Among 10 crystals that contain iron, one with a mean nearest-neighbour distance of 2.06 Å, within 0.02 Å, is sought. Candidates are calculated one at a time with PBE in VASP.

Already known for all candidates is the mean atomic mass:

```
candidate   structure  mean atomic mass (u)
MnFePt2         I-4m2                125.24
FeCo2Ni4Pt       P4mm                 75.45
NbFePb2O6      P4/mmm                 65.91
Zn2FePd        P4/mmm                 73.26
FeNi2Pt         P-3m1                 92.08
FeNi3O4         Pm-3m                 36.99
AlFeBi2O6         R-3                 59.68
Li3FeNi3O8       R-3m                 25.38
CaFeCO2        P4/mmm                 27.99
ZnFeCo2        P4/mmm                 59.77
```

Among crystals that contain iron, those with a higher mean atomic mass have mostly had a larger mean nearest-neighbour distance in earlier results, and the choice of candidates follows this.

Starting with Li3FeNi3O8 gives 1.94 Å. Too low. Next is FeNi3O4, whose mean atomic mass is higher at 36.99 u, giving 2.13 Å. A straight line through the last two points calls for a mean atomic mass of about 32.71 u. CaFeCO2, whose mean atomic mass is 27.99 u, comes nearest and gives 2.05 Å. The value falls inside the tolerance, so the search stops with this crystal.